Screening crystals of space group R-3m that contain tellurium for a given bulk modulus

The aim is to find which of 13 crystals of space group R-3m that contain tellurium has a bulk modulus of 28.42 GPa, to within 2.00 GPa. The bulk modulus is calculated for one candidate at a time with PET-OMAD-S in UPET. The candidates and their formation energy, as obtained in earlier calculations, are tabulated below.

```
candidate   formation energy (eV/atom)
Zn2TeSe                          −0.28
AlCuTe2                          −0.14
ZrSn3Te8                         −0.26
CsBiTe2                          −0.61
Ge4TeS3                          −0.21
In2TeC                            0.61
In2TeS                           −0.35
GaAuTe2                          −0.12
Mg8TeSe4S3                       −1.25
AgSbTe2                          −0.08
Mg8Te3Se4S                       −1.08
Pb2TeS                           −0.45
KYTe2                            −1.40
```

The choice is guided by earlier results for crystals of space group R-3m that contain tellurium, in which a higher formation energy usually accompanies a higher bulk modulus. The search starts with In2TeS, which gives 52.30 GPa. Since the result is above the target, Mg8Te3Se4S is chosen next for its lower formation energy of −1.08 eV/atom. Its result is 58.67 GPa. The result for Mg8Te3Se4S moved away from the target, against the rule of thumb, so the formation energy is evidently not the only factor. The search continues. Since the result is above the target, KYTe2 is chosen next for its lower formation energy of −1.40 eV/atom. Its result is 29.03 GPa. With this the search is complete after three runs: this is the crystal required.